Calculations with PBEsol in Quantum ESPRESSO determine at which biaxial strain in the (001) plane the volume per atom of Ca3BN3 (P4/mmm) reaches 14.3 Å³ within 0.1 Å³. Calculations are available only at -3.6, -2.4, -1.2 and 0 %.

At −3.6 %, the first run yields 13.6 Å³. The value so far is too low. Since stretching a crystal usually gives it more volume, the next setting is −1.2 %, which gives 14.0 Å³. A straight line through the last two runs reaches the target at about +0.6 %. The nearest available setting, 0 %, gives 14.3 Å³. This is within tolerance of the target, and the search ends.

All runs described above are listed below in the order in which they were performed.

| strain (%) | volume per atom (Å³) |
|---|---|
| −3.6 | 13.6 |
| −1.2 | 14.0 |
| 0 | 14.3 |